At which biaxial strain in the (001) plane does the volume per atom of LiBiS2 (P4/mmm) reach 21.861 Å³? A deviation of 0.040 Å³ is allowed. The runs use PBE in VASP 6.6.1. The settings at which a calculation may be performed are restricted to 0, +0.75, +1.5 and +2.25 %.

Start at +1.5 %. The result is 22.448 Å³. So far the result was too high. It is known that stretching a crystal usually gives it more volume. That pointed to +0.75 % as the next setting. The run gave 22.157 Å³. A linear estimate from the last two runs points to about -0.01 %. The run at 0 % is the nearest possible. Its value is 21.867 Å³. This result is within the tolerance. In total the search used three runs.